# Tuning the volume per atom of NiPdGe2 (Pmn2_1) by biaxial strain in the (010) plane

Calculations with PBE in VASP 6.6.1 are used to find the biaxial strain in the (010) plane at which NiPdGe2 (Pmn2_1) attains a volume per atom of 15.00 Å³, to within 0.01 Å³. Calculations are available only at the settings -2.4, -1.6, -0.8 and 0 %.

The opening run is made at 0 % and gives 15.25 Å³.

The value obtained so far is too high. Since stretching a crystal usually gives it more volume, the next run uses −0.8 %, which gives 15.16 Å³.

A linear estimate from the last two results places the target near −2.22 %. The closest setting available, −2.4 %, yields 15.00 Å³.

This value lies within the tolerance of the target, so the search stops here.

The table below collects the runs described above in chronological order.

| strain (%) | volume per atom (Å³) |
|---|---|
| 0 | 15.25 |
| −0.8 | 15.16 |
| −2.4 | 15.00 |